# Volume per atom of Sr6SiGeO2 (Pmma) as a function of biaxial strain in the (001) plane

Problem: at which biaxial strain in the (001) plane does the volume per atom of Sr6SiGeO2 (Pmma) reach 27.03 Å³, within 0.04 Å³? Calculations with SevenNet-0 in SevenNet answer this. Runs can be carried out at 0, +0.8, +1.6 and +2.4 % and at no other setting.

Starting at 0 % gives 26.26 Å³. The current result is too low. It is known that stretching a crystal usually gives it more volume. The search therefore moves to +0.8 %, which yields 26.52 Å³. A line through the last two points meets the target at about +2.37 %. The run at +2.4 %, the nearest setting, yields 27.05 Å³. The tolerance is met, so no further run is needed.